At which biaxial strain in the (001) plane does the mean nearest-neighbour distance of HfTiPb2O6 (Pmm2) come to 2.0333 Å, within 0.0007 Å? This is determined by calculations with PBEsol in the unnamed code. The available settings are limited to -1, -0.5, 0, +0.5 and +1 %, and no runs are possible in between.

The initial calculation is made at 0 % and returns 2.0364 Å. Status: the value is too high. It is known that stretching a crystal usually moves its atoms apart. Setting -0.5 % lies on the side this indicates, and its result is 2.0331 Å.

That meets the target of 2.0333 Å within the set tolerance, so no further runs are needed. Interpolation gives approximately -0.470 % for an exact value of 2.0333 Å.